Among 9 crystals that contain scandium, which one has a band gap of 0.707 eV (within 0.070 eV)? We compute candidates singly with HSE06+D3 in VASP 6.6.1.

The table below lists the mean nearest-neighbour distance for each candidate, taken from earlier calculations.

| candidate | structure | mean nearest-neighbour distance (Å) |
|---|---|---|
| MgSc2Se4 | R-3m | 2.541 |
| ScSiSe3 | P-31m | 2.363 |
| ScNbF8 | Amm2 | 1.944 |
| Sc2Te2S | R-3m | 2.781 |
| Sc3SbTe4Se2 | Pm | 2.784 |
| ScSiS3 | P-31m | 2.231 |
| ScSiTe3 | P-31m | 2.551 |
| Sc2Sb2Te3Se3 | Pm | 2.708 |
| Mg2Sc2Te2S3 | P-3m1 | 2.549 |

We let earlier results guide the choice: for crystals that contain scandium, the band gap is mostly smaller where the mean nearest-neighbour distance is larger.

The first candidate is ScSiS3, and its band gap comes out as 1.985 eV. We need a larger mean nearest-neighbour distance and take ScSiSe3, with 2.363 Å. It returns 2.009 eV. The result for ScSiSe3 moves away from the target, against the rule of thumb, so the mean nearest-neighbour distance is not all that counts. The search continues. Since the value is too high, we choose ScSiTe3, with a larger mean nearest-neighbour distance of 2.551 Å, and obtain 1.240 eV. Fitting a straight line to the last two results places the target at a mean nearest-neighbour distance of about 2.681 Å. Sc2Sb2Te3Se3, at 2.708 Å, is the closest of those left, and its result is 0.680 eV. The result satisfies the target 0.707 eV, so the search ends here. It takes four runs.